Matching a wanted ionisation energy within a set of films with (010) faces

This search looks among 13 films with (010) faces for one with an ionisation energy of 5.937 eV, within 0.100 eV. Candidates are calculated one by one with r2SCAN in the unnamed code. Earlier calculations report the mean nearest-neighbour distance for all candidates. The values are collected in the following table.

| candidate | crystal structure | film | mean nearest-neighbour distance (Å) |
|---|---|---|---|
| Cd2Hg3Te3Se2(010) | Cm | 9.2 Å | 2.6719 |
| BaSe2(010) | C2/c | 12.0 Å | 2.6908 |
| Ga10Hg5Te4Se6(010) | – | 9 Å, Te at the surface | 2.6112 |
| Cu2GeS3(010) | Imm2 | 16.5 Å | 2.2196 |
| SiGeO4(010) | Cmmm | 9.2 Å | 1.7922 |
| Al2SiGeO7(010) | Cm | 11.8 Å | 1.7059 |
| AlGaIn2P4(010) | Cm | 8.0 Å | 2.3895 |
| Mg4ZnO5(010) | Immm | 4.2 Å | 2.0992 |
| TaGaO4(010) | P2/c | 11.2 Å | 1.8954 |
| YSc2In2N5(010) | Imm2 | 9.2 Å | 2.2633 |
| AlGaIn4As6(010) | Cm | 6.3 Å | 2.5404 |
| CdGeN2(010) | Pna2_1 | 3.4 Å | 1.8598 |
| Cd4PbS5(010) | C2/m | 5.8 Å | 2.6618 |

We choose candidates using a trend in earlier results for films with (010) faces. In these, the ionisation energy is mostly lower when the mean nearest-neighbour distance is larger. For BaSe2(010), the first candidate, the calculated ionisation energy is 4.160 eV. Too low. A crystal with a smaller mean nearest-neighbour distance is next. Cu2GeS3(010) has 2.2196 Å and gives 4.797 eV. The value falls short of the target. TaGaO4(010), whose mean nearest-neighbour distance is smaller at 1.8954 Å, is calculated next. It gives 7.856 eV. A straight line through the last two points suggests a mean nearest-neighbour distance of about 2.0988 Å. The candidate left that comes nearest is Mg4ZnO5(010), with 2.0992 Å. It gives 5.162 eV. This search closes without a result. The target is 5.937 eV. The results so far place the wanted mean nearest-neighbour distance between 1.8954 Å and 2.0992 Å. No untried candidate has a value there. The best result was 5.162 eV, for Mg4ZnO5(010).